# Which of the crystals of three elements has the wanted formation energy

To find which of 12 crystals of three elements comes within 0.0900 eV/atom of a formation energy of -0.3703 eV/atom, I ran PBE in VASP for one candidate at a time.

For each candidate, the mean nearest-neighbour distance is known from previous calculations:

```
candidate         structure  mean nearest-neighbour distance (Å)
BaGeO3     cubic perovskite                               2.1560
NiAgW2                 Pmmm                               2.6033
Eu2TeS               P4/mmm                               3.1092
NiPt4Ge5               P3m1                               2.5075
Co2NiSi6             I4/mmm                               2.3131
Al2Cu3Ag3                Pm                               2.6608
GaIn2As3                 Cm                               2.5672
SiSn3O8                Immm                               1.9228
GaCu6Sn               P-3m1                               2.6031
Mg3Cu3Bi4             P-43m                               2.7877
HfSi5C6                P3m1                               1.9206
Si3SnO8                 P-4                               1.6608
```

For crystals of three elements, earlier results show a higher formation energy mostly in those with a larger mean nearest-neighbour distance. The search follows this.

First candidate: BaGeO3, giving -2.0505 eV/atom.

Since the value is too low, the next choice is Mg3Cu3Bi4, whose mean nearest-neighbour distance is larger at 2.7877 Å. The result is 0.1281 eV/atom.

A linear estimate through the last two results puts the mean nearest-neighbour distance at about 2.6432 Å. The nearest remaining crystal, Al2Cu3Ag3 at 2.6608 Å, gives -0.0720 eV/atom.

The last two results give a linear estimate of about 2.4716 Å for the mean nearest-neighbour distance. Among the remaining candidates, NiPt4Ge5 is nearest at 2.5075 Å. It gives -0.3227 eV/atom.

This is the crystal I was looking for, so the search ends here.